At what share of As replaced by P does the band gap of AlGaIn2As4 (P-42m) come to 0.91 eV, within 0.05 eV? Calculations with MS2 in GPAW will settle this. The crystal structures were relaxed beforehand with r2SCAN. It is worth stating the constraint explicitly: the only settings available for runs are 0, 25, 50, 75 and 100 %.

A first run at 50 % yields 1.09 eV. The value is above the target. With a single point the direction is not yet known, so a second run follows at 0 %. It gives 0.68 eV. Treating the last two runs as lying on a straight line, the target falls at about 28 %. At 25 %, the nearest available setting, we find 0.89 eV. That lies within the tolerance of the target, so the search ends here.